# Screening crystals that contain cobalt for a target maximum zone-centre phonon frequency without LO shift

Among 11 crystals that contain cobalt, we look for one whose maximum zone-centre phonon frequency without LO shift lies within 7.00 cm⁻¹ of 316.03 cm⁻¹. The calculations use MACE at the MACE-MPA-0 level, one candidate at a time. The mean atomic mass of each candidate is already known and is listed below.

| candidate | structure | mean atomic mass (u) |
|---|---|---|
| VCoNiSi6 | I4mm | 37.45 |
| Fe2CoPtB2 | Fmm2 | 64.55 |
| Co2Cu3AgSn2 | R3m | 81.72 |
| Co5Cu | P-3m1 | 59.70 |
| CoNi2Cu | P2/m | 59.97 |
| FeCo2Ni | Cmmm | 58.10 |
| Co3Ag3Sn2 | R3m | 92.23 |
| AlCoNiCu | F-43m | 52.04 |
| YZrFe2Co2 | Imm2 | 68.28 |
| TiCo2Ge | Heusler | 59.59 |
| FeCoPt | P3m1 | 103.29 |

For crystals that contain cobalt, earlier calculations indicate that a lower maximum zone-centre phonon frequency without LO shift mostly accompanies a higher mean atomic mass. The candidates are ranked accordingly.

The calculation for Co3Ag3Sn2, the first candidate, yields a maximum zone-centre phonon frequency without LO shift of 200.42 cm⁻¹. As the value falls short of the target, a crystal with a lower mean atomic mass is chosen next. This is YZrFe2Co2, at 68.28 u, and the result is 247.52 cm⁻¹. The last result is short of the target, so the search moves to FeCo2Ni, which has a lower mean atomic mass (58.10 u). It returns 247.89 cm⁻¹. Since the value is too low, VCoNiSi6 is tried next because of its lower mean atomic mass of 37.45 u. Its result is 385.71 cm⁻¹. The last two results, joined by a straight line, indicate a mean atomic mass of around 47.89 u. The closest candidate still available is AlCoNiCu (52.04 u). Its result is 297.70 cm⁻¹. The search ends here without a match. On the basis of the results so far and the rule guiding the search, the wanted crystal should have a mean atomic mass between 37.45 u and 52.04 u, but none of the candidates not yet calculated falls in that range. The closest result was that of AlCoNiCu, at 297.70 cm⁻¹.